This search uses PBEsol in GPAW to calculate the formation energy of 15 crystals that contain molybdenum, one at a time, until one comes to -0.53 eV/atom within 0.03 eV/atom. For every candidate, earlier calculations provide the mean nearest-neighbour distance, listed below.

| candidate | structure | mean nearest-neighbour distance (Å) |
|---|---|---|
| YTaW2Mo2 | Imm2 | 2.8182 |
| VMoC | I-4m2 | 1.9970 |
| NiPtMo2Si4 | Pm | 2.3314 |
| W2Mo4Si3 | C2 | 2.4078 |
| MoGe2 | P6_222 | 2.6382 |
| WMoC | P2_1/c | 2.0889 |
| Na2MoSnO6 | R-3 | 2.0098 |
| ZrMoCN | P-3m1 | 2.2165 |
| VMoB4 | P-6m2 | 1.8969 |
| TaNbW5Mo | R3m | 2.7226 |
| WMoN | R3m | 2.1384 |
| TiCu2Mo | P4mm | 2.5904 |
| MoSiGe | P3_212 | 2.5968 |
| WMo3 | P2/m | 2.7116 |
| Pt2Mo | Immm | 2.7152 |

Among crystals that contain molybdenum, a larger mean nearest-neighbour distance has mostly gone with a higher formation energy in earlier results. That is used here to pick candidates. The search opens with MoGe2, and the result is -0.22 eV/atom. Above target. Next is NiPtMo2Si4, chosen for its smaller mean nearest-neighbour distance (2.3314 Å), and it gives -0.43 eV/atom. Using a linear estimate, a mean nearest-neighbour distance of about 2.1853 Å should hit the target. The best match left is ZrMoCN, with 2.2165 Å, and its result is -0.53 eV/atom. That matches -0.53 eV/atom closely enough, so this crystal is the one.